From a set of 14 crystals that contain aluminium, a crystal with a formation energy of −0.4778 eV/atom, within 0.0400 eV/atom, is to be found. For this, PET-OMat-S calculations in UPET are carried out on one candidate after another.

The table below lists the mean nearest-neighbour distance of each candidate, as obtained in earlier calculations.

```
candidate           mean nearest-neighbour distance (Å)
Al6AsN5 (P31m)                                   1.9517
ScAl2GaN4 (R-3m)                                 2.0974
LiAl3Ni12 (P4/mmm)                               2.4960
AlGa3Sb4 (R3m)                                   2.6915
Al6Ga (C2/m)                                     2.8522
AlB3As2P2 (Cm)                                   2.0719
AlGa2In3Sb6 (C2)                                 2.7536
Ti2AlC (R3m)                                     2.3024
Nb3AlCu2 (P4/mmm)                                2.7799
MnAl (P4/mmm)                                    2.6227
AlGa2InSb4 (Pm)                                  2.7138
Ti5Al2C3 (R-3m)                                  2.2631
Al3Fe2Ni (P-3m1)                                 2.4648
Ta3AlNi8 (R3m)                                   2.5004
```

Among crystals that contain aluminium, earlier results indicate that a larger mean nearest-neighbour distance mostly goes with a higher formation energy. The search uses this as a guide.

The search starts with Al6Ga, for which the calculation gives 0.0142 eV/atom. To bring the result down, a candidate with a smaller mean nearest-neighbour distance is needed. The next calculation is for Al3Fe2Ni, with a mean nearest-neighbour distance of 2.4648 Å, and gives −0.4602 eV/atom. This crystal is therefore the one sought, and the search ends here.